We want a crystal with a band gap of 2.378 eV, give or take 0.100 eV, from a set of 11 crystals of four elements. Each candidate gets its own LAK calculation in VASP. Earlier calculations give the mean nearest-neighbour distance for each candidate:

| candidate | mean nearest-neighbour distance (Å) |
|---|---|
| BaCaMg4As4 (P2/m) | 2.7750 |
| KYTi2O6 (Amm2) | 2.0413 |
| HfW2MoSi5 (Cm) | 2.5972 |
| CoPdSiGe (P4mm) | 2.3971 |
| Ba2WTeO8 (I-4) | 1.9742 |
| BaPbPBr (Pmm2) | 2.9495 |
| Al2InAsP2 (P3m1) | 2.4495 |
| TiSnPb2O6 (Pmm2) | 2.0748 |
| Mg3Cd3SeS5 (P31m) | 2.5038 |
| TaWSi2Ge2 (Cmmm) | 2.6821 |
| K2TaNbO6 (Amm2) | 2.1034 |

The choice is guided by earlier results for crystals of four elements. There, crystals with a larger mean nearest-neighbour distance mostly had a smaller band gap. For BaPbPBr, the first candidate, the calculation gives 0.414 eV. The last result sits below the target. Next comes Al2InAsP2, with its smaller mean nearest-neighbour distance of 2.4495 Å, and it gives 1.453 eV. By a linear estimate, the target needs a mean nearest-neighbour distance of about 2.0044 Å. Among the remaining crystals, Ba2WTeO8 is closest at 1.9742 Å. Its result is 3.941 eV. Since the result is too high, we turn to CoPdSiGe, which has a larger mean nearest-neighbour distance (2.3971 Å). It gives 0.000 eV. The linear estimate is a mean nearest-neighbour distance of about 2.1419 Å. K2TaNbO6, whose mean nearest-neighbour distance is 2.1034 Å, comes nearest and gives 2.396 eV. This is the crystal we were looking for, so the search stops here.